A set minimum optical phonon frequency sought among crystals of space group Cm

Calculations with PET-OMat-S in UPET 0.3.1 were run on 11 crystals of space group Cm, one at a time, to find one whose minimum optical phonon frequency reached 202 cm⁻¹ within 5 cm⁻¹.

Known from previous calculations, the bulk modulus of the candidates was as follows.

```
candidate,bulk modulus (GPa)
Al4Cu4PdSn,103.65
Sc3AlGaN5,189.90
CoIr2Ru,257.15
Co2Ni,174.09
NbWAs2P2,140.77
Co3Rh2Ir,160.94
ZrTi6C2N5,251.18
CuAu2Sn3,74.88
In4SbAs2P,46.07
WMo2C3,354.82
Y2Sc3InP6,85.23
```

Among crystals of space group Cm, a higher bulk modulus had mostly gone with a higher minimum optical phonon frequency in earlier results. The search was steered by this.

Started with CuAu2Sn3, which gave 34 cm⁻¹.

Too low, so a crystal with a higher bulk modulus was taken next: WMo2C3 (bulk modulus 354.82 GPa). It gave 202 cm⁻¹.

That matched the target of 202 cm⁻¹ within the tolerance, and the search among crystals stopped here.